# Screening of crystals that contain aluminium for a target shear modulus

The aim was to identify, among 11 crystals that contain aluminium, a crystal whose shear modulus equals 128.75 GPa to within 4.00 GPa. Calculations at the MACE-MPA-0 level were run with MACE for one candidate at a time. From earlier calculations, the following values of volume per atom are available for the candidates.

| candidate | volume per atom (Å³) |
|---|---|
| Al2TeS (P4/mmm) | 21.8 |
| MgTi6AlC2 (P4/mmm) | 14.8 |
| Al4Cu (C2/m) | 15.4 |
| Zr6AlSnC2 (Fm-3m) | 18.7 |
| YSc2AlN4 (P2/m) | 11.6 |
| Al2CO (P-4m2) | 11.3 |
| Al2CoPt2 (Imm2) | 14.0 |
| Ti3Al2Ni2Cu3 (Amm2) | 13.8 |
| AlAgSiS4 (I-4) | 22.4 |
| AlRu (CsCl type) | 13.6 |
| Y5Al3O12 (P-1) | 11.6 |

For crystals that contain aluminium, it was found earlier that the shear modulus is mostly lower where the volume per atom is larger. This trend is used in selecting candidates. AlRu was calculated first, yielding a shear modulus of 120.59 GPa. Since the last result was too low, a candidate with a smaller volume per atom was taken. For YSc2AlN4 (11.6 Å³), 126.35 GPa was obtained. This crystal meets the tolerance and is recorded as the result of the search, which required two runs.